# Screening of crystals of three elements for a target band gap

Calculations with HSE06 in VASP are performed on one candidate at a time to find which of 13 crystals of three elements has a band gap of 6.243 eV, within 0.200 eV. The calculations were carried out on structures that had already been relaxed with PBEsol. Known values of the mean atomic mass for the candidates are collected in the following table.

```
candidate  structure  mean atomic mass (u)
ZnCdO2         P-4m2                 52.45
CsRbI2        P4/mmm                118.04
Pb2PH           P3m1                111.60
NbPO5         P4/nmm                 29.12
ScAlO3          C2/m                 23.99
MgGeO3          C2/c                 28.99
K4CdAs2         R-3m                 59.81
SiGeO4          Pmmm                 27.45
K5LiSe3        P-62m                 48.82
Al2GaN3        P-3m1                 27.62
GeSnS4           I-4                 53.26
GaPO4            I-4                 27.45
LiBeAs        P4/nmm                 30.29
```

Among crystals of three elements, a higher mean atomic mass has been found in earlier results to go mostly with a smaller band gap, and the selection was guided accordingly. The search is begun with CsRbI2, giving 4.596 eV. The value is too low, and K4CdAs2, having a lower mean atomic mass of 59.81 u, is therefore examined. It gives 1.298 eV. The result for K4CdAs2 moved away from the target, contrary to the rule of thumb, so the mean atomic mass alone does not decide the outcome. The search is nevertheless continued. To raise the result, a crystal with a lower mean atomic mass is selected: ScAlO3 (23.99 u). Its calculation yields 6.183 eV. This crystal meets the target within the tolerance and is thus the one being looked for.